# Looking through crystals that contain yttrium for a target density of states near the Fermi level

You wanted to know which of the 17 crystals that contain yttrium has a density of states near the Fermi level of 0.571 states/eV per atom, within 0.020 states/eV per atom. Since the density of states near the Fermi level has to be calculated for one candidate at a time, I ran them one after another with PBE in GPAW. For the structures, I took the ones previously relaxed with PBEsol. Below is a table of the candidates with their mean atomic mass, known in advance.

```json
[
  {"candidate": "Y3Si2F", "structure": "P-4m2", "mean atomic mass (u)": 57},
  {"candidate": "YTiAl2O6", "structure": "R32", "mean atomic mass (u)": 29},
  {"candidate": "YAg2Te2F", "structure": "Cmmm", "mean atomic mass (u)": 96},
  {"candidate": "YRu2P2", "structure": "I4/mmm", "mean atomic mass (u)": 71},
  {"candidate": "Y2AlSi2Sn", "structure": "C2/m", "mean atomic mass (u)": 63},
  {"candidate": "YScMn2O6", "structure": "P-3m1", "mean atomic mass (u)": 34},
  {"candidate": "KYIrO4", "structure": "I4mm", "mean atomic mass (u)": 55},
  {"candidate": "YPt", "structure": "Pnma", "mean atomic mass (u)": 142},
  {"candidate": "YTaB4", "structure": "Pmmm", "mean atomic mass (u)": 52},
  {"candidate": "YSc2N3", "structure": "P-3m1", "mean atomic mass (u)": 37},
  {"candidate": "YRh2", "structure": "cubic Laves", "mean atomic mass (u)": 98},
  {"candidate": "BaYFeCuO5", "structure": "P4mm", "mean atomic mass (u)": 47},
  {"candidate": "BaYCrCuO5", "structure": "P4mm", "mean atomic mass (u)": 47},
  {"candidate": "YP", "structure": "rock salt", "mean atomic mass (u)": 60},
  {"candidate": "YRe2SiC", "structure": "Cmcm", "mean atomic mass (u)": 100},
  {"candidate": "YPt2Si2", "structure": "P4/nmm", "mean atomic mass (u)": 107},
  {"candidate": "YCo2Si2", "structure": "I4/mmm", "mean atomic mass (u)": 53}
]
```

For crystals that contain yttrium, earlier results show the mean atomic mass and density of states near the Fermi level mostly rise together: where the mean atomic mass is higher, the density of states near the Fermi level is mostly higher as well. That guided the choice.

The search began with YTiAl2O6, at 0.272 states/eV per atom. That is too low, so next I took a crystal with a higher mean atomic mass: YRu2P2, whose mean atomic mass is 71 u. It gave 0.377 states/eV per atom. To bring the value up, the next candidate needed a higher mean atomic mass, so I took YRh2 (98 u), which gave 0.557 states/eV per atom. This is therefore the crystal the search was meant to find, reached after three runs.